Finding the biaxial strain in the (001) plane that gives TaNbP2 (Imm2) the wanted volume per atom

I looked for the biaxial strain in the (001) plane that brings the volume per atom of TaNbP2 (Imm2) to 15.955 Å³, within 0.030 Å³, using PBEsol in GPAW 26.7.0. Keep in mind that runs are only possible at 0, +1, +2 and +3 %, so the answer has to be one of those settings.

First run: 0 %, giving 15.524 Å³. The value so far is too low. Since stretching a crystal usually gives it more volume, the next setting to try is +1 %, which gave 15.686 Å³.

The linear estimate from the last two runs is about +2.7 %. I used the nearest available setting, +3 %, and got 16.031 Å³. With the target bracketed by +1 % and +3 %, the next setting is +2 %, between them. That gives 15.866 Å³. That's where the search stops, with no setting inside the tolerance. The target, 15.955 Å³, lies between what +2 % and +3 % give, and those two are neighbours. +3 % is the closer of the pair at 16.031 Å³, and linear interpolation puts the crossing near +2.5 %.

Here are all the runs described above, in the order I ran them:

| strain (%) | volume per atom (Å³) |
|---|---|
| 0 | 15.524 |
| 1 | 15.686 |
| 3 | 16.031 |
| 2 | 15.866 |